Aim: among 8 crystals of space group I-42m, find one with a formation energy of -2.97 eV/atom, within 0.10 eV/atom. Candidates are calculated one by one with PBE in the unnamed plane-wave code.

Each candidate has a known mean nearest-neighbour distance from earlier calculations. They are as follows.

| candidate | mean nearest-neighbour distance (Å) |
|---|---|
| SrTi2SnO6 | 2.106 |
| HfSn3S8 | 2.507 |
| Zr3SnO8 | 2.050 |
| SrHf2PbO6 | 2.206 |
| LaLuAl2O6 | 2.007 |
| Zr2TiSnO8 | 1.989 |
| Zr3TiO8 | 1.988 |
| HfNb3S8 | 2.479 |

Earlier results for crystals of space group I-42m show that those with a larger mean nearest-neighbour distance mostly have a higher formation energy. This guides the choice here, though the rule is drawn from crystals of space group I-42m only.

HfNb3S8 is calculated first and gives -0.78 eV/atom. That is too high, so next comes a crystal with a smaller mean nearest-neighbour distance: Zr3SnO8, at 2.050 Å. It gives -2.91 eV/atom. This is the crystal in question, and the search ends.